The aim is to find the biaxial strain in the (0001) plane at which the minimum optical phonon frequency of Cu (hcp) reaches 106.6 cm⁻¹, within 0.6 cm⁻¹. Calculations with PBEsol in VASP answer this. The available runs cover the settings -1.6, -0.8, 0, +0.8 and +1.6 %. No other setting can be run.

The search begins at 0 %, which gives 112.0 cm⁻¹. This value is too high. A single run does not show which way to go, so a second run is made at -0.8 %. It gives 109.1 cm⁻¹.

A linear estimate from the last two results points to about -1.49 %. The run at -1.6 %, the closest available setting, gives 106.7 cm⁻¹. The target was 106.6 cm⁻¹, and this result lies within the tolerance. The search therefore ends.